Which of 10 films that contain strontium has an ionisation energy of 5.69 eV, within 0.10 eV? The ionisation energy is calculated with PBE in CP2K, one candidate at a time. All crystal structures are those relaxed with PBEsol before the present runs.

Earlier calculations give the band gap of each candidate, listed below.

\begin{tabular}{lrrr}
\hline
candidate & crystal structure & film & band gap (eV) \\
\hline
SrHfO3(001) & Pnma & 8.6 Å & 3.62 \\
BaSr2O3(10-10) & P-3m1 & 6.4 Å & 0.47 \\
SrCaO2(11-20) & P-6m2 & 5.1 Å & 0.86 \\
BaSrHgAs2(11-20) & P3m1 & 4.6 Å & 0.75 \\
Sr2HfTiO6(100) & I4/m & 5.6 Å & 3.64 \\
BaSr4O5(010) & Immm & 10.4 Å & 2.46 \\
Sr2Ca2SiGe(100) & Pmn2\_1 & 9.8 Å & 0.25 \\
Sr2TiSnO6(100) & I4/m & 5.6 Å & 3.09 \\
SrCaSi(010) & Pnma & 9.8 Å & 0.34 \\
SrCuSb(11-20) & P6\_3/mmc & 4.5 Å & 1.09 \\
\hline
\end{tabular}

In earlier results for films that contain strontium, those whose band gap is larger mostly have a higher ionisation energy. The selection follows this rule, restricted to films that contain strontium.

First candidate: Sr2TiSnO6(100), giving 5.50 eV. This is too low, so a crystal with a larger band gap is next: SrHfO3(001), with 3.62 eV. It gives 5.72 eV. The search stops here, since this crystal meets the target. Total: two runs.